Which of the crystals of 5 elements has the wanted bulk modulus

Question: which of 9 crystals of 5 elements has a bulk modulus of 117.48 GPa, within 6.00 GPa? Method: PBE in CP2K, one candidate per run. For each candidate, the mean nearest-neighbour distance is known from earlier calculations. The values follow.

| candidate | structure | mean nearest-neighbour distance (Å) |
|---|---|---|
| HfSiGeSnO8 | Cmm2 | 1.886 |
| LaTaSiGeO8 | I-4m2 | 1.805 |
| BaSrHfTiO6 | F-43m | 2.182 |
| BaSrZrTiO6 | F-43m | 2.187 |
| HfSiGeSnO8 | Pmmm | 1.951 |
| HfTi2TaSi4Ge4 | C222 | 2.615 |
| ZrHfTiSiO8 | I-4m2 | 1.792 |
| CsKGaAgF6 | F-43m | 2.238 |
| AlGa2In3As3P3 | P31m | 2.510 |

Within crystals of 5 elements, the bulk modulus is mostly lower where the mean nearest-neighbour distance is larger. Earlier results show this trend. It guides which candidate comes next. Starting with HfSiGeSnO8 (Pmmm) gives 192.18 GPa. The result is above the target. The next candidate should have a larger mean nearest-neighbour distance. CsKGaAgF6, at 2.238 Å, gives 42.89 GPa. Linear estimate from the last two results: mean nearest-neighbour distance of about 2.095 Å. Nearest remaining candidate: BaSrHfTiO6, at 2.182 Å. Result: 161.57 GPa. A straight line through the last two results puts the target at a mean nearest-neighbour distance of about 2.203 Å. Of the candidates left, BaSrZrTiO6 comes nearest, with 2.187 Å. It gives 157.57 GPa. Search closed without a match after four runs. The results so far and the search rule put the wanted mean nearest-neighbour distance between 2.187 Å and 2.238 Å. No untried candidate has a mean nearest-neighbour distance in that interval. The closest result was that of BaSrZrTiO6, at 157.57 GPa.